Finding the share of Zn replaced by Hg that gives ZnTe (zinc blende) the mean nearest-neighbour distance we want

At which share of Zn replaced by Hg does ZnTe (zinc blende) reach a mean nearest-neighbour distance of 2.8067 Å, within 0.0200 Å? I worked this out with r2SCAN calculations in the unnamed plane-wave code. Runs are possible at 0, 25, 50, 75 and 100 % and at no setting in between.

I started at 100 %, which gave 2.8466 Å.

After the first result came back too high at an end of the range, the search could only go one way. 75 % was next in line and returned 2.7335 Å. Neither of the adjacent settings 75 % and 100 % gets within the tolerance, although 2.8067 Å lies between what they give. The best of them is 100 %, with 2.8466 Å. By linear interpolation the target would be reached at about 91 %, which is not one of the available settings.